## Setting the in-plane stress of InAg3 (P-3m1) by varying the biaxial strain in the (0001) plane

Our question concerns InAg3 (P-3m1): which biaxial strain in the (0001) plane yields an in-plane stress of -2.3 GPa within 0.4 GPa? We proceed by running PBEsol calculations in VASP. Since calculations could be done at -2.4, -1.2, +1.2 and +2.4 % only, the question must be answered among these values.

The search opens with a run at +2.4 %, which gives 3.2 GPa. +1.2 % is the next choice: the value is too high, and more stretching needs more tensile stress. It yields 1.9 GPa. The linear estimate from the last two runs is about -2.7 %. The nearest setting we can use is -2.4 %, giving -4.6 GPa. Fitting a straight line to the last two runs puts the target at about -1.1 %. We take -1.2 %, as close as we can get, and find -2.1 GPa. That is close enough to -2.3 GPa, and the search stops after four runs.